Searching crystals that contain arsenic for a given band gap

Among 13 crystals that contain arsenic, the goal is a band gap of 1.73 eV, within 0.20 eV. Candidates are calculated individually with PBE0@PBE using GPAW. Before these calculations, the structures had been relaxed with a different method, r2SCAN. Each candidate's mean atomic mass is known beforehand and shown below.

| candidate | mean atomic mass (u) |
|---|---|
| RbAsF6 (R-3) | 34 |
| KHf2AsO6 (Amm2) | 57 |
| B3SbAs2 (Imm2) | 51 |
| AlGa2SbAs2 (Cm) | 73 |
| AlIn3As2P2 (Fmm2) | 73 |
| Al2GaAsP2 (Cm) | 43 |
| GaAlAs2 (R3m) | 62 |
| CsCa4AsO3 (P-6m2) | 46 |
| Al4GaAs5 (Cm) | 55 |
| Al2AsP (F-43m) | 40 |
| Al2Ga2SbAs2P (Fmm2) | 62 |
| SnAs2H5CI3 (Amm2) | 56 |
| AlInAsP (Pmm2) | 62 |

For crystals that contain arsenic, earlier results show that those with a higher mean atomic mass mostly have a smaller band gap. That helps decide which candidate to try next. The first candidate is KHf2AsO6, with a band gap of 5.78 eV. That is too high, so the next candidate should have a higher mean atomic mass: AlGa2SbAs2, with 73 u. It gives 1.81 eV. So this is the one, and the search ends after two runs.